### Density of states near the Fermi level search among crystals that contain ruthenium

Goal: a density of states near the Fermi level of 0.27 states/eV per atom, within 0.03 states/eV per atom, among 15 crystals that contain ruthenium. Method LAK, program VASP, one crystal per run. Crystal structures were relaxed with PBE before these calculations. Listed below: candidates and mean atomic mass (known beforehand).

```json
[
  {"candidate": "CoRu2 (CdI2 type)", "mean atomic mass (u)": 87.02},
  {"candidate": "CoAgRu2 (Pmmm)", "mean atomic mass (u)": 92.24},
  {"candidate": "Fe2Ni3Pd2Ru (Pmm2)", "mean atomic mass (u)": 75.21},
  {"candidate": "RuGeO4 (Cmmm)", "mean atomic mass (u)": 39.62},
  {"candidate": "NiRu2 (CdI2 type)", "mean atomic mass (u)": 86.94},
  {"candidate": "CoCuRu (I4mm)", "mean atomic mass (u)": 74.52},
  {"candidate": "Sc4AlInRu2 (Pmmm)", "mean atomic mass (u)": 65.47},
  {"candidate": "HfRuPb2O6 (C2/m)", "mean atomic mass (u)": 79.00},
  {"candidate": "HfRuSn2O6 (C2/m)", "mean atomic mass (u)": 61.30},
  {"candidate": "Sr2RuO4 (I4/mmm)", "mean atomic mass (u)": 48.62},
  {"candidate": "Fe2RuBiO6 (R3)", "mean atomic mass (u)": 51.77},
  {"candidate": "Ni2RuGe (Heusler)", "mean atomic mass (u)": 72.77},
  {"candidate": "NiRu2Si6 (P-3m1)", "mean atomic mass (u)": 47.70},
  {"candidate": "TaRuGePbO6 (F-43m)", "mean atomic mass (u)": 65.78},
  {"candidate": "YRu2P2 (I4/mmm)", "mean atomic mass (u)": 70.60}
]
```

Guide for the search: in earlier results for crystals that contain ruthenium, density of states near the Fermi level mostly rises with mean atomic mass, a higher mean atomic mass going with a higher density of states near the Fermi level. CoAgRu2 first. Result 0.59 states/eV per atom. Above target. The next candidate, HfRuPb2O6, has a lower mean atomic mass of 79.00 u and returns 0.27 states/eV per atom. This is the crystal sought. Search closed.